Which of 15 crystals that contain zinc has an effective hole mass of 0.356 mₑ, within 0.040 mₑ? We calculated the effective hole mass with PBEsol in VASP 6.6.1, one candidate at a time.

For each candidate, the band gap is known from earlier calculations, as shown in the following table.

```
candidate          band gap (eV)
MgZnCd2Se4 (I-4)            1.13
Zn3BeSe4 (R3m)              1.65
ZnAlGaSe4 (I-4)             1.89
Mg2ZnCd4Se7 (R3m)           0.85
Zn3Cd5Se7S (R3m)            0.53
Mg3ZnSi4N8 (P1)             3.70
Mg2ZnCdSeS3 (Cm)            1.98
Zn3Cd4HgTe8 (C2)            0.59
Zn3Cd3SeS5 (Cm)             1.24
Zn3BeS4 (R3m)               2.54
Cs4ZnAsP (R3m)              0.79
Zn3P2O8 (P2_1/c)            3.59
Cs2ZnSnI6 (P4/m)            0.46
ZnAl4As4S (R3m)             1.28
ZnBe3SeS3 (R3m)             1.36
```

Among crystals that contain zinc, a larger band gap mostly goes with a larger effective hole mass, according to earlier results. This trend guided the search.

For Zn3BeS4, the first candidate, the effective hole mass is 0.419 mₑ. To lower the result, we chose Mg2ZnCdSeS3, whose band gap is smaller (1.98 eV). This gives 0.479 mₑ. The result for Mg2ZnCdSeS3 runs against the expected trend. So the band gap does not fully determine the outcome. To lower the result, we chose Zn3BeSe4, whose band gap is smaller (1.65 eV). This gives 0.277 mₑ. A linear estimate places the target near a band gap of 1.78 eV. The closest remaining candidate is ZnAlGaSe4, with 1.89 eV, which gives 0.332 mₑ. The result lies within the tolerance. This crystal is the one sought for a target of 0.356 mₑ, found after four runs.